The question addressed is at which pressure the volume per atom of KLaHf2O6 (Fm-3m) reaches 13.466 Å³, within 0.040 Å³. This is answered by r2SCAN calculations in the unnamed code. Only the settings 0, 3, 6, 9 and 12 GPa are available for the runs.

A first run was made at 9 GPa, giving 13.264 Å³.

The result so far is too low. Given that pressure lowers the volume per atom, the appropriate next setting is 6 GPa, and the value obtained with it is 13.453 Å³.

This agrees with the target of 13.466 Å³ within the tolerance. The search is therefore completed, after two runs.